Among 12 crystals that contain selenium, we seek a Fermi velocity of 3.94 ×10⁵ m/s, within 0.10 ×10⁵ m/s. Each trial is one PBE calculation in Elk. Structures: relaxed with PBEsol before the calculations reported here. The mean atomic mass of each candidate is already known:

```
candidate  structure  mean atomic mass (u)
Zn2SeS        P4/mmm                    60
CoSe       NiAs type                    69
YSe        rock salt                    84
NiCuTeSe         R3m                    82
NiSe       NiAs type                    69
LaSe       rock salt                   109
LiAgSe        P4/mmm                    65
ZnSe       rock salt                    72
InAgSe2         R-3m                    95
CdSe       rock salt                    96
Zn2SeS          R-3m                    60
MgHgTeSe      P4/mmm                   108
```

Use the trend found earlier for crystals that contain selenium: a higher mean atomic mass mostly means a higher Fermi velocity.

First, ZnSe. Its Fermi velocity comes out as 5.03 ×10⁵ m/s. The result is above the target, so we move to a lower mean atomic mass and take Zn2SeS (P4/mmm), at 60 u. Result: 3.95 ×10⁵ m/s. Its value matches 3.94 ×10⁵ m/s within the tolerance, so this is the crystal looked for.